## Matching a required band gap within crystals that contain magnesium

Among 9 crystals that contain magnesium, the aim is a band gap of 1.29 eV (tolerance 0.09 eV). Candidates are calculated one by one using PBEsol in GPAW. The candidates and their formation energy, as obtained in earlier calculations, are:

| candidate | structure | formation energy (eV/atom) |
|---|---|---|
| MgSiP2 | R-3m | −0.27 |
| CeMg4Ag2Pt | R-3m | −0.22 |
| Mg4GaSb | R-3m | −0.22 |
| Mg3H2Cl4 | I4/mmm | −1.21 |
| CaMgHfGe2 | Cmmm | −0.53 |
| Mg3Zn2CdTe6 | P31m | −0.59 |
| MgCdSe2 | Pmn2_1 | −0.89 |
| MgPbSe2 | P3m1 | −0.71 |
| Mg3ZnGe2O8 | R-3m | −2.19 |

The choice of the next candidate follows a trend seen in earlier results for crystals that contain magnesium: a higher formation energy mostly accompanies a smaller band gap. First, Mg3H2Cl4 is calculated, yielding 3.70 eV. The result exceeds the target. We turn to CeMg4Ag2Pt, whose formation energy is higher at −0.22 eV/atom, and obtain 0.00 eV. The last two results, joined by a straight line, point to a formation energy of roughly −0.57 eV/atom. Mg3Zn2CdTe6, with −0.59 eV/atom, is nearest among those left and returns 1.30 eV. The search ends with Mg3Zn2CdTe6, whose result of 1.30 eV matches 1.29 eV after three runs.